## Finding the strain along [1-100] under uniaxial stress that gives LaAlS3 (R-3c) a chosen density

The question here is at which strain along [1-100] under uniaxial stress the density of LaAlS3 (R-3c) reaches 4.179 g/cm³, within 0.004 g/cm³. I answered it with PET-MAD-S 1.6 calculations in UPET 0.3.1. The set of possible settings is -3, -1.5, 0, +1.5 and +3 %, and no others can be run.

At 0 %, the first run gives 4.241 g/cm³. So far the result is too high. Since stretching a crystal usually lowers its density, the next setting should be +1.5 %. The run with +1.5 % gives 4.202 g/cm³.

The last two runs define a straight line. This line reaches the target at roughly +2.4 %. The run at the nearest setting, +3 %, gives 4.179 g/cm³. The target of 4.179 g/cm³ is met within the tolerance. The search took three runs.